# Finding the strain along [0001] under uniaxial stress that gives CoPtO2 (R-3m) the wanted mean nearest-neighbour distance

To find out which strain along [0001] under uniaxial stress brought the mean nearest-neighbour distance of CoPtO2 (R-3m) to 1.905 Å (within 0.001 Å), I did a series of calculations in SIESTA with AM05. Only the settings -1.5, 0, +1.5 and +3 % were available for runs, so I could not check anything in between.

At 0 %, the first result was 1.914 Å.

The result so far was too high, and stretching a crystal usually moves its atoms apart. That pointed to −1.5 % as the next setting, which gave 1.905 Å. That was within the tolerance of the target, so the search stopped there.